The aim is to find the share of Y replaced by Sc at which YCu (CsCl type) has a density of 6.67 g/cm³, within 0.05 g/cm³. Each run is an LDA calculation in SIESTA 5.4.2. The available settings are 0, 25, 50, 75 and 100 %, and no others can be run.

The search starts at 50 %. The result is 6.24 g/cm³. The value lies below the target. Since the direction is not yet known, a second run follows at 75 %. It gives 5.99 g/cm³.

A linear estimate from the last two runs points to about 7 %. The closest setting on offer is 0 %. It gives 6.67 g/cm³. That lies within the tolerance around the target of 6.67 g/cm³. The search stops here.